At which pressure does the density of MgAu (CsCl type) reach 11.09 g/cm³, within 0.07 g/cm³? This is answered with AM05 calculations in SIESTA. The available settings are limited to 0, 5, 10 and 15 GPa.

Starting at 0 GPa, the calculation gives 10.63 g/cm³. Current result: too low. Because pressure raises the density, the search moves to 5 GPa. Result: 11.13 g/cm³. This is within tolerance. The search ends. The interpolated setting for exactly 11.09 g/cm³ is about 4.60 GPa.